Finding the strain along [010] under uniaxial stress that gives ScAl2GaN4 (Cm) the wanted mean nearest-neighbour distance

The question here is at which strain along [010] under uniaxial stress the mean nearest-neighbour distance of ScAl2GaN4 (Cm) reaches 1.937 Å, within 0.001 Å. Calculations with PBE in SIESTA 5.4.2 are used to answer it. Only the settings -4.5, -3, -1.5 and 0 % can be used for the calculations.

The first run, at 0 %, gives 1.940 Å. So far the result is too high. It is known that stretching a crystal usually moves its atoms apart, and this points to −3 % as the next setting. That run gives 1.933 Å.

A linear estimate from the last two runs puts the target at about −1.3 %. We run the nearest available setting, −1.5 %, and get 1.936 Å. That is within the accepted range of the target, so the search finishes here.